Which of 11 films that contain phosphorus attains an ionisation energy of 5.40 eV, within a tolerance of 0.04 eV? Candidates are calculated in turn, at the PW91 level in GPAW 26.7.0. The calculations start from structures that had been relaxed with PBEsol. Previous calculations provide the band gap for all of the candidates. These values are given below.

| candidate | crystal structure | film | band gap (eV) |
|---|---|---|---|
| Li3PS4(100) | I-42m | 11.1 Å | 2.3 |
| In6Sb2AsP3(010) | Cm | 19.5 Å | 0.4 |
| GaIn2As2P(11-20) | P3m1 | 8.3 Å | 1.1 |
| Zn2Si2Sb2AsP(11-20) | – | 8 Å, P at the surface | 0.4 |
| Al2AsP(11-20) | R3m | 9.9 Å | 0.9 |
| Ga2PN(11-20) | P3m1 | 7.0 Å | 1.2 |
| Al2GaAsP2(11-20) | P3m1 | 7.8 Å | 1.2 |
| Al3GaSb3P(010) | Cm | 8.5 Å | 0.8 |
| Ga2InAs2P(11-20) | P3m1 | 6.1 Å | 0.4 |
| In3AsP2(11-20) | P3m1 | 10.5 Å | 1.0 |
| In2BiP(110) | – | 8 Å, Bi at the surface | 0.1 |

For films that contain phosphorus, previous results indicate that the ionisation energy tends to be higher when the band gap is larger. This tendency informs which candidate is tried.

We begin with Li3PS4(100), which gives 5.75 eV. As the result exceeds the target, the next candidate should have a smaller band gap. Ga2PN(11-20), with 1.2 eV, yields 5.37 eV. The target of 5.40 eV is matched to within the tolerance, and the search among the crystals stops here.